Matching a required formation energy within crystals of space group P4_222

I ask which of 8 crystals of space group P4_222 has a formation energy of -0.4717 eV/atom, within 0.0200 eV/atom, and calculate the formation energy for one candidate at a time with r2SCAN in VASP. For every candidate I already have the mean atomic mass, as the following table shows.

| candidate | mean atomic mass (u) |
|---|---|
| NaInO | 51.3 |
| NaLuRhSb | 105.7 |
| LiMgPdSn | 64.1 |
| InCuO | 64.8 |
| InAgO | 79.6 |
| InAuO | 109.3 |
| LiAuSb | 108.6 |
| LiInO | 45.9 |

Among crystals of space group P4_222, a higher mean atomic mass has mostly gone with a higher formation energy in earlier results. I let this guide which candidate to try. LiInO comes first and gives -1.1016 eV/atom. To bring the value up I take NaLuRhSb, whose mean atomic mass of 105.7 u is higher. It yields -0.4703 eV/atom. So this is the crystal the search was meant to find.